For ScAlInN3 (P3m1), the strain along [11-20] under uniaxial stress is sought that gives a volume per atom of 10.80 Å³ to within 0.01 Å³. Each setting is evaluated with r2SCAN in the unnamed code. Calculations are available only at -0.75, 0, +0.75 and +1.5 %, so the question can be answered only for these settings.

Starting at −0.75 %, the calculation returns 10.72 Å³. Given that stretching a crystal usually gives it more volume, and that the present value is too low, the setting 0 % follows. Its result is 10.76 Å³.

The last two runs, joined by a straight line, point to roughly +0.75 %. Since +0.75 % is the nearest setting available, it is calculated next and gives 10.80 Å³. With 10.80 Å³ at +0.75 %, the target of 10.80 Å³ is met, and three runs were needed.